**Finding the thickness of a film with (100) faces that gives BaAl4 (I4/mmm) a chosen work function**

This section searches for the thickness of a film with (100) faces that brings the work function of BaAl4 (I4/mmm) to 3.465 eV, to within 0.002 eV, using PBE calculations in VASP. The calculations start from structures that had been relaxed beforehand with PBEsol. Calculations can be run only at the settings 6.8, 9, 11.3 and 13.6 Å, so the answer has to be taken from among these values.

The search starts at 11.3 Å, with a result of 3.459 eV.

With the result too low and only one point so far, a second run at 9 Å is needed. It yields 3.465 eV. This is within the tolerance of the target, so the search ends after two runs.